# C-axis lattice thermal conductivity at 300 K across crystals that contain zinc: search for a target value

Candidates come from a set of 9 crystals that contain zinc, and PET-OMAD-S calculations in UPET give the c-axis lattice thermal conductivity at 300 K of each in turn until one reaches 4 W/(m K), within 1 W/(m K). The following table lists the Debye temperature for each candidate, taken from earlier calculations.

| candidate | structure | elastic Debye temperature (K) |
|---|---|---|
| ZnGeAs2 | I-42d | 308.63 |
| Mg2Zn2CdS5 | I-4m2 | 302.49 |
| Zn2Cd2TeS3 | P3m1 | 222.38 |
| Mg3ZnSn2O8 | R-3m | 572.67 |
| Zn2CdS3 | I-4m2 | 296.77 |
| Mg2ZnCd2Te5 | R3m | 169.69 |
| SrZn2As2 | P-3m1 | 294.51 |
| ZnBeS2 | I-42d | 476.11 |
| ZnCdO2 | P3m1 | 288.03 |

Earlier results for crystals that contain zinc show that those with a higher Debye temperature mostly have a higher c-axis lattice thermal conductivity at 300 K. This guides the choice of the next candidate.

1. We start with ZnCdO2, which gives 2 W/(m K).
2. The result lies below the target. We move to a higher Debye temperature and take ZnGeAs2 (308.63 K), which yields 16 W/(m K).
3. The result lies above the target. We move to a lower Debye temperature and take SrZn2As2 (294.51 K), which yields 4 W/(m K).

This meets the target of 4 W/(m K), and the search stops after three runs.